We look for the biaxial strain in the (10-10) plane that brings the volume per atom of LaRu3Si2 (P6/mmm) to 16.33 Å³ within 0.03 Å³, calculating with PBEsol in Quantum ESPRESSO. Within this protocol, a run can be made at each of -1, 0, +1 and +2 %, and at no setting outside this list.

The first run, at −1 %, gives 16.16 Å³.

The present result is too low, and stretching a crystal usually gives it more volume. This points to 0 % as the next setting. There the value comes out at 16.32 Å³.

The deviation from the target is now within the tolerance. The search therefore ends after two runs.